### Computational search for a given mean nearest-neighbour distance in crystals of space group Pmma

From a set of 10 crystals of space group Pmma, a crystal with a mean nearest-neighbour distance of 2.59 Å, within 0.03 Å, is to be found by successive MACE-MPA-0 calculations with MACE 0.3.16. The following table gives the mean atomic mass of each candidate, which is known in advance.

\begin{tabular}{lr}
\hline
candidate & mean atomic mass (u) \\
\hline
Ca2SO & 32 \\
LaTiNO2 & 47 \\
InPd2Sb & 112 \\
HfSnO4 & 60 \\
Ba2SO & 81 \\
TaSbO5 & 55 \\
Ti2CoPd & 65 \\
GeSn & 96 \\
Sr2SO & 56 \\
TaNbN2 & 75 \\
\hline
\end{tabular}

Candidates are selected on the basis that, for crystals of space group Pmma, earlier results mostly link a higher mean atomic mass with a larger mean nearest-neighbour distance.

Calculation of the first candidate, TaSbO5, gives 1.96 Å. A higher mean atomic mass is sought next because the value is too low, and GeSn, with a mean atomic mass of 96 u, gives 2.61 Å. With this value, the target of 2.59 Å is reached, and this crystal was taken as the answer after two runs.